The question is which of 9 nitrogen-doped crystals reaches a gap between filled and empty levels of 0.95 eV within 0.04 eV. Each candidate gets its own r2SCAN calculation in the unnamed code.

The change in volume per atom of each candidate is known from earlier calculations:

| candidate | crystal structure | defect | change in volume (%) |
|---|---|---|---|
| TiNiO3 | R-3 | N-doped, cell of 40 atoms | −0.33 |
| CsCuC2 | P4_2/mmc | N-doped, cell of 32 atoms | −1.04 |
| Ag2O | Pn-3m | N-doped, cell of 24 atoms | −0.97 |
| In5AgSe4S4 | P-42m | N-doped, cell of 28 atoms | −2.38 |
| CdHg2Te2Se | P3m1 | N-doped, cell of 24 atoms | −5.20 |
| GaAlP2 | R3m | N-doped, cell of 28 atoms | −4.49 |
| MnIn2O4 | spinel | N-doped, cell of 28 atoms | −0.76 |
| Ga2O3 | C2/m | N-doped, cell of 30 atoms | 0.82 |
| ZrHf3O8 | Pmm2 | N-doped, cell of 24 atoms | 0.76 |

The choice is guided by earlier results for nitrogen-doped crystals, where a larger change in volume per atom has mostly come with a larger gap between filled and empty levels. For N-doped Ga2O3, the first candidate, I get 2.13 eV. The result is too high. Next is N-doped In5AgSe4S4, whose change in volume per atom is smaller at −2.38 %, and it gives 0.37 eV. Going by a straight line through the last two results, the target lies near a change in volume per atom of −1.33 %. The closest remaining candidate is N-doped CsCuC2, at −1.04 %, which gives 0.00 eV. The result for N-doped CsCuC2 moved away from the target, against the rule of thumb, so the change in volume per atom is not all that counts. I continue the search. To bring the value up I go to a larger change in volume per atom: N-doped ZrHf3O8 at 0.76 % gives 0.93 eV. That matches the target of 0.95 eV, so the search ends here after four runs.